Which share of O replaced by S brings TaNbW2O8 (Cmm2) to the desired formation energy

For TaNbW2O8 (Cmm2), the aim was to find the share of O replaced by S at which the formation energy reaches -0.903 eV/atom, to within 0.060 eV/atom. The calculations were made with PBEsol in VASP 6.6.1. As it stands, we can compute results at 0, 25, 62.5, 87.5 and 100 % and at no other settings.

At 62.5 %, the first calculation gave -1.215 eV/atom. The result is too low, but a single run cannot indicate the direction. A second run at 100 % gave -0.732 eV/atom. The last two runs, joined by a straight line, suggest about 87 %. At 87.5 %, the nearest setting available, the result was -0.886 eV/atom. As this is within the tolerance, no further runs were needed. The search took three runs in total.